At which biaxial strain in the (001) plane does the mean nearest-neighbour distance of SiGe (Pmm2) reach 2.396 Å? A deviation of 0.002 Å is allowed. The runs use LDA in GPAW. The settings at which a calculation may be performed are restricted to -1.5, 0, +1.5 and +3 %.

A first calculation at +1.5 % gives 2.383 Å.

So far the result was too low. It is known that stretching a crystal usually moves its atoms apart. That pointed to +3 % as the next setting. The run gave 2.397 Å.

The run at +3 % gives 2.397 Å. This meets the target of 2.396 Å. The search took two runs.